### Search over biaxial strain in the (010) plane for a target density in WSiGe (Cmcm)

This section describes a search for the biaxial strain in the (010) plane that brings the density of WSiGe (Cmcm) to 10.67 g/cm³, within a tolerance of 0.03 g/cm³. All runs used PBE in Quantum ESPRESSO. The setting can take only the values -1, 0, +1 and +2 %, and no other values were available for the calculations.

We started at 0 %, which gives 10.85 g/cm³. At this point the value is too high. It is known that stretching a crystal usually lowers its density. Following this, we chose +1 %, which gives 10.68 g/cm³. The result falls within the tolerance, which completes the search after two runs.